# Data for crystals that contain silver: locating a given formation energy

Among 10 crystals that contain silver, one with a formation energy of 0.24 eV/atom is wanted, to within 0.03 eV/atom. The formation energy is obtained for each candidate in turn with PBEsol, using GPAW 26.7.0. Earlier calculations provide the volume per atom of every candidate, as listed in the following table.

| candidate | structure | volume per atom (Å³) |
|---|---|---|
| Fe2CoAg | Cmmm | 12.64 |
| Li2Ag2TeSe | P4mm | 19.71 |
| AgTeSe2 | I4/mmm | 22.45 |
| Li2CdAg3 | P-3m1 | 16.25 |
| InAg3 | Cu3Au type | 17.67 |
| Zr3Al3Ag2Pd | P-62m | 17.94 |
| InCu2Ag | F-43m | 15.16 |
| TiAg3 | I4/mmm | 16.45 |
| AgW | R-3m | 15.97 |
| LiIn2AgTe4 | I-4 | 32.53 |

Earlier results for crystals that contain silver show that those with a larger volume per atom mostly have a lower formation energy. This trend, which holds for crystals that contain silver, guides the choice of candidates.

The first calculation, for InCu2Ag, yields 0.05 eV/atom. This is too low, so the next candidate has a smaller volume per atom: Fe2CoAg, with 12.64 Å³. It gives 0.25 eV/atom. Being within the tolerance, this crystal satisfies the search, and no further candidates are examined.